For a set of 11 crystals that contain magnesium, a candidate with an effective hole mass of 1.06 mₑ, within 0.03 mₑ, was sought. The calculations were performed with FLEUR MaX-R8.1 and LDA, one candidate at a time. Prior to these calculations, all structures were relaxed at the PBEsol level.

For each candidate, the band gap obtained in earlier calculations is summarized in the table below.

```json
[
  {"candidate": "Mg5ZnSe6", "structure": "Cmmm", "band gap (eV)": 0.54},
  {"candidate": "MgGeN2", "structure": "R-3m", "band gap (eV)": 2.27},
  {"candidate": "Na2MgZnAs2", "structure": "P-4m2", "band gap (eV)": 0.41},
  {"candidate": "NaLaMg4Bi4", "structure": "P2/m", "band gap (eV)": 0.50},
  {"candidate": "MgS", "structure": "rock salt", "band gap (eV)": 2.59},
  {"candidate": "MgPbSeS", "structure": "R3m", "band gap (eV)": 0.66},
  {"candidate": "Mg5ZnSe6", "structure": "P4/mmm", "band gap (eV)": 0.45},
  {"candidate": "Li2Mg2PN", "structure": "R3m", "band gap (eV)": 0.60},
  {"candidate": "MgSc4ZnO8", "structure": "F-43m", "band gap (eV)": 3.50},
  {"candidate": "MgO", "structure": "wurtzite", "band gap (eV)": 3.38},
  {"candidate": "CaMgO2", "structure": "R-3m", "band gap (eV)": 4.27}
]
```

For crystals that contain magnesium, earlier results indicate that the effective hole mass is mostly larger when the band gap is larger. This relation was applied in selecting the candidates.

Initially, MgO was calculated, and its effective hole mass was found to be 0.97 mₑ.

A crystal with a larger band gap was required, since the result was too low. For MgSc4ZnO8, with 3.50 eV, the calculation yielded 1.07 mₑ.

With this value, the crystal sought was found, and no further candidates were examined.